# Screening crystals with the spinel structure that contain oxygen by band gap

Among 9 crystals with the spinel structure that contain oxygen, we want the one that reaches a band gap of 4.406 eV, within 0.200 eV. We compute the band gap with AM05 in SIESTA, one crystal after another.

Here is the mean nearest-neighbour distance for each candidate, taken from earlier calculations.

| candidate | mean nearest-neighbour distance (Å) |
|---|---|
| Li2MoO4 | 1.888 |
| ZnIn2O4 | 2.079 |
| Na2MoO4 | 1.965 |
| MgIn2O4 | 2.098 |
| CdAl2O4 | 1.975 |
| ZnAl2O4 | 1.928 |
| NaTi2O4 | 2.030 |
| Mg2SnO4 | 2.027 |
| LiTi2O4 | 1.995 |

Earlier results for crystals with the spinel structure that contain oxygen show that those with a larger mean nearest-neighbour distance mostly have a smaller band gap. We use that to pick which candidate to try.

Our first calculation, for ZnIn2O4, gives a band gap of 1.255 eV. Too low. We move to a smaller mean nearest-neighbour distance and take Na2MoO4, whose mean nearest-neighbour distance is 1.965 Å. It gives 4.279 eV. So this is the crystal we are looking for, and we stop after two runs.